The share of Sn replaced by Hf is adjusted until the volume per atom of SiGeSn2O8 (C2) lies within 0.3 Å³ of 16.7 Å³. Each run uses PBEsol as implemented in VASP 6.6.1. The available runs cover the settings 0, 25, 50, 75 and 100 %. No other setting can be run.

At 75 %, the result is 21.8 Å³. The result lies above the target. To find the direction, a second run follows at 25 %, giving 17.3 Å³. A larger step in the same direction is needed. The run at 0 % gives 15.8 Å³. The target of 16.7 Å³ lies between the results for 0 % and 25 %. These two settings are neighbours among those available. Neither result lies within the tolerance. The closer of the two is 25 %, with 17.3 Å³. A straight line between the two results reaches the target at about 15 %.